Among 13 crystals that contain lead, a crystal with a longitudinal speed of sound of 3.566 km/s within 0.200 km/s is sought. The longitudinal speed of sound is calculated for one candidate at a time, with PBEsol in SIESTA. For every candidate, the mean atomic mass is available in advance, as listed here.

```
candidate	structure	mean atomic mass (u)
SrSn2PbO6	P4/mmm	63
PbTiO3	cubic perovskite	61
SrZr2PbO6	Fm-3m	57
Zn3PbS4	Pm-3m	66
Si3Pb	P-4m2	73
Zn2PbBi	Pm	137
InPb	R-3m	161
SrGe2PbO6	Fm-3m	54
Li2LaPb	Heusler	90
Cd3PbS4	Pm-3m	84
MgPb	R-3m	116
BaSrPb4	P2/m	176
Li2TlPb	Heusler	106
```

A trend is known from earlier results for crystals that contain lead: a higher mean atomic mass mostly goes with a lower longitudinal speed of sound. It is applied here to guide the choice.

A value of 2.646 km/s is calculated for the first candidate, BaSrPb4. As the last value lies below the target, InPb, with a lower mean atomic mass of 161 u, follows. It yields 2.252 km/s. A step away from the target is seen for InPb, against the rule of thumb. The mean atomic mass is thus not all that matters. The search is resumed. With the result too low, MgPb is calculated next, as its mean atomic mass of 116 u is lower. The value obtained is 2.888 km/s. A linear estimate from the last two results places the target at a mean atomic mass near 68 u. The closest remaining candidate is Zn3PbS4, at 66 u, which yields 4.788 km/s. A higher mean atomic mass is sought because the last value is too high. The candidate Li2LaPb (90 u) is taken and gives 3.474 km/s. This result is close enough to 3.566 km/s, and the crystal is taken as the one sought. In total, five runs were made.